Setting the biaxial strain in the (001) plane for a given density of SrZn2Ge2 (I4/mmm)

It is to be determined at which biaxial strain in the (001) plane a density of 5.854 g/cm³ ± 0.010 g/cm³ is obtained for SrZn2Ge2 (I4/mmm). PBE calculations are run in VASP for this. Runs may be carried out at -2, -1, 0, +1 and +2 %, and at no other settings.

At 0 %, a value of 5.740 g/cm³ is found in the first run. Because stretching a crystal usually lowers its density, a value that is too low indicates on which side the next setting should lie. The setting -2 % was taken and yielded 5.856 g/cm³. With this, the target of 5.854 g/cm³ is met within the tolerance, and the search is ended.